# A target formation energy among crystals that contain titanium

Target: a formation energy of -1.6112 eV/atom, with a tolerance of 0.0600 eV/atom. Candidates: 10 crystals that contain titanium. Each is calculated in turn with PBEsol in VASP.

We start from the mean nearest-neighbour distance of each candidate, known from earlier calculations:

| candidate | structure | mean nearest-neighbour distance (Å) |
|---|---|---|
| ZrTi3O8 | Cm | 1.93 |
| Ti2RuBiO6 | R3 | 2.01 |
| Ti2N | rutile | 2.06 |
| TiMo3N4 | C2/m | 2.13 |
| Hf2TiNbN4 | Cmmm | 2.18 |
| HfTiB2 | Pmc2_1 | 2.12 |
| ZrHfTi2N4 | Pmmm | 2.18 |
| ZrTiNb2N4 | R3m | 2.17 |
| Na2TiO3 | Immm | 2.06 |
| TiWO4 | I-4m2 | 1.95 |

Earlier results for crystals that contain titanium point to a trend. A larger mean nearest-neighbour distance mostly comes with a higher formation energy, so we pick candidates accordingly.

For Na2TiO3, the first crystal calculated, the formation energy is -2.3796 eV/atom.

That's too low, so next is a crystal with a larger mean nearest-neighbour distance: ZrTiNb2N4, at 2.17 Å. It gives -1.5753 eV/atom.

This is the crystal we were looking for, so the search ends here.